Search among crystals that contain sulfur for a target density

This search looked for a density of 5.15 g/cm³, within 0.20 g/cm³, among 13 crystals that contain sulfur. The density was computed candidate by candidate with PBE in VASP 6.6.1. The table below gives the known mean atomic mass of every candidate.

```
candidate,structure,mean atomic mass (u)
ZrGa2S2,I4/mmm,59
ScGaSI2,P4/mmm,80
MgBe2S3,P4/mmm,23
ZnCd3Se3S,Pmm2,84
V2S,Pn-3m,45
Pd2S,P6/mmm,82
Hf2SnS3,P6/mmm,95
Sc5S,P-6m2,43
SeS,zinc blende,56
PbS,Amm2,120
PdPtS3,cubic perovskite,80
MgBe3S,Pm-3m,17
Ti5Si2S,I4/mcm,41
```

Earlier data on crystals that contain sulfur linked a higher mean atomic mass with a higher density in most cases. This relation, limited to crystals that contain sulfur, directed the search.

For V2S, the first candidate, the result was 3.49 g/cm³. Since the value fell short of the target, ZrGa2S2 was chosen for its higher mean atomic mass of 59 u. Its result was 5.17 g/cm³. With this result inside the tolerance, the crystal was identified and no further candidates were examined. The search used two runs.